### Reaching a set band gap in Zn5CdSeS5 (P3m1) by changing the biaxial strain in the (11-20) plane

Target: a band gap of 0.983 eV for Zn5CdSeS5 (P3m1), with a tolerance of 0.010 eV. We vary the biaxial strain in the (11-20) plane and calculate each case with PBE in GPAW. Only -2, -1, 0, +1 and +2 % are possible settings for a run here.

At +1 % the result is 1.100 eV. Too high, and with a single point the direction is unclear. A second run at +2 % gives 0.981 eV. This is close enough to 0.983 eV, within the tolerance. The search ends after two runs.